We look for a crystal among 12 crystals of space group P4/mmm with a mean nearest-neighbour distance of 2.88 Å, to within 0.03 Å. Each candidate is calculated separately, using AM05 in VASP 6.6.1.

To guide the choice, here is the mean atomic mass of every candidate, known before the search.

```
candidate   mean atomic mass (u)
Ba2ZrTiO6                     51
MnFeNi5Pd                     64
Ca2TiSnO6                     34
NaLiSc2Te4                    79
ScAl2InN4                     34
Mg2ZrTiO6                     28
Ba2ZrTaO6                     64
Ca2ZrSnO6                     39
Ba2TiSnO6                     54
AlPb2SbO6                     66
TiNbAsC                       57
Cd2SeS                        84
```

To choose the next candidate, the workflow relies on earlier results for crystals of space group P4/mmm: in these, a higher mean atomic mass mostly comes with a larger mean nearest-neighbour distance.

1. Our first calculation, for Ba2ZrTaO6, gives a mean nearest-neighbour distance of 2.22 Å.
2. Since the value is too low, we pick NaLiSc2Te4, whose mean atomic mass is higher at 79 u. The calculation gives 2.90 Å.

Since this matches 2.88 Å within the tolerance, the search ends with this crystal.